# Tuning the minimum direct gap of HfTi3O8 (C222) through the pressure

In this example we search for a value of the pressure. At that value, the minimum direct gap of HfTi3O8 (C222) should be 2.190 eV, give or take 0.007 eV. We use PBEsol in Quantum ESPRESSO 7.5 for every run. Only the following settings can be chosen for a run: 0, 4, 8, 12 and 16 GPa.

At 4 GPa, the first calculation yields 2.265 eV. We are too high. A single run cannot show the right direction. The second run, at 12 GPa, gives 2.191 eV. This is within the tolerance. So the search stops here.